We looked for the share of Zn replaced by Hg at which the band gap of MgZnO2 (P-4m2) comes to 2.4 eV, allowing a tolerance of 0.1 eV. Each run used mBJ in VASP 6.6.1. Structures were relaxed with PBEsol first, and the properties were then calculated on those fixed structures with a different method. Calculations are available only at the following settings: 0, 33.3, 66.7 and 100 %.

A first calculation at 0 % yields 3.8 eV. The first run sat at one end of the available settings and its value came out too high. That leaves only the settings on one side, so the next run uses 66.7 %, which gives 1.7 eV.

A straight line through the last two runs reaches the target at about 44 %. The nearest available setting is 33.3 %, which gives 2.4 eV. The search is finished: the result lies within the tolerance, reached in three runs.